It is to be determined which of 14 crystals of space group C2/m reaches a maximum zone-centre phonon frequency without LO shift of 704.78 cm⁻¹, with a tolerance of 20.00 cm⁻¹. The calculations are run one candidate at a time in UPET, with PET-OMat-S+D3(BJ).

Values of mean nearest-neighbour distance, known for each candidate from previous calculations, are summarised in the following table.

```
candidate  mean nearest-neighbour distance (Å)
CaCdBr4                                  2.826
InBiSe3                                  2.774
CaCdCl4                                  2.677
AuBiCl4                                  2.688
PtSnSe2S2                                2.486
Y2ScAlN4                                 2.241
Y2ScInN4                                 2.326
Na2GaCoO4                                2.054
AgNbO3                                   2.008
ScAlInN3                                 2.150
RbKLa2S4                                 2.982
In2Si2O7                                 1.727
CaCdI4                                   3.037
SbSeS                                    2.463
```

Previous calculations on crystals of space group C2/m mostly show a lower maximum zone-centre phonon frequency without LO shift for those with a larger mean nearest-neighbour distance. The search was guided accordingly.

First, InBiSe3 is tried, giving 192.34 cm⁻¹. The value lies below the target, and a candidate with a smaller mean nearest-neighbour distance is taken: Na2GaCoO4 (2.054 Å), which gives 564.02 cm⁻¹. The linear estimate from the last two results is a mean nearest-neighbour distance of about 1.781 Å. The remaining candidate nearest to that is In2Si2O7, at 1.727 Å, and it gave 1129.17 cm⁻¹. Following a straight line through the last two results, a mean nearest-neighbour distance of about 1.973 Å should fit. AgNbO3, with 2.008 Å, is the nearest remaining and gives 717.60 cm⁻¹. This crystal matches the target of 704.78 cm⁻¹ within the tolerance and is taken as the result of the search.